A wanted lattice parameter c for Cd2HgS3 (P3m1): finding the right share of S replaced by Se

Here it is shown how the share of S replaced by Se can be found at which the lattice parameter c of Cd2HgS3 (P3m1) equals 20.2699 Å to within 0.0400 Å. Each run is a calculation with Stillinger-Weber in LAMMPS. It should be kept in mind that runs are possible at 0, 16.7, 66.7, 83.3 and 100 % and at no other settings.

At 16.7 %, the first run gives 20.3620 Å. This value is too high. From a single run it cannot be told in which direction to go, so a second run is made at 83.3 %. It gives 20.9174 Å. A linear estimate from the last two runs puts the target at about 6 %. Since the nearest setting that can be used is 0 %, the next run is made there. It gives 20.2483 Å. The target is therefore met within the tolerance, and the search ends here after three runs.